I looked for one of 14 crystals that contain strontium with an elastic constant C13 of 58.78 GPa within 3.00 GPa, calculating the candidates one by one with MACE-MPA-0 in MACE 0.3.16. Here are the mean nearest-neighbour distances of the candidates, as known from previous calculations:

\begin{tabular}{lr}
\hline
candidate & mean nearest-neighbour distance (Å) \\
\hline
Ba2SrTi3O9 (P-3m1) & 2.1636 \\
SrMgCuBi2 (P3m1) & 2.9438 \\
Sr2NbPbO6 (P4/mmm) & 2.2358 \\
Sr2FeNiO6 (P4/mmm) & 2.0776 \\
SrSc2PbO6 (P4/mmm) & 2.2304 \\
SrSi2 (P6/mmm) & 2.7136 \\
BaSrBi5Sb (P4/mmm) & 3.5719 \\
Sr4AuPt3As4 (P6\_3/mmc) & 2.7735 \\
SrInSn (P6\_3/mmc) & 3.0816 \\
Sr2Au2AsP (P-6m2) & 2.8084 \\
BaSrPt10 (P6/mmm) & 2.7883 \\
SrCd2As2 (P-3m1) & 2.8498 \\
SrCaTa2O6 (P4/mmm) & 2.1818 \\
SrHfNi2Sb2 (R3m) & 2.6419 \\
\hline
\end{tabular}

Earlier results for crystals that contain strontium show that those with a larger mean nearest-neighbour distance mostly have a lower elastic constant C13, and I used that to guide the choice.

First up was Sr4AuPt3As4, at 33.41 GPa. With the result too low, I turned to SrHfNi2Sb2, which has a smaller mean nearest-neighbour distance (2.6419 Å), and obtained 40.01 GPa. Fitting a straight line to the last two results gives a mean nearest-neighbour distance of 2.2676 Å or so for the target. Among the rest, Sr2NbPbO6 is closest at 2.2358 Å, and its value came to 58.41 GPa. This crystal fits the target, so no further candidates needed checking.